I want to know at what strain along [100] under uniaxial stress the transverse strain of NiPd2IrGe2 (P-4m2) comes to -0.437 %, within 0.100 %, and I determine this from PBEsol calculations run in GPAW 26.7.0. My runs are limited to -2.4, -1.2, +1.2 and +2.4 %.

My first setting was +2.4 %, which gives -0.926 %. The value so far is too low. Since a crystal that is stretched in one direction usually shrinks across it, I moved to +1.2 %, which gave -0.470 %. That meets the target within tolerance. I ended the search after two runs.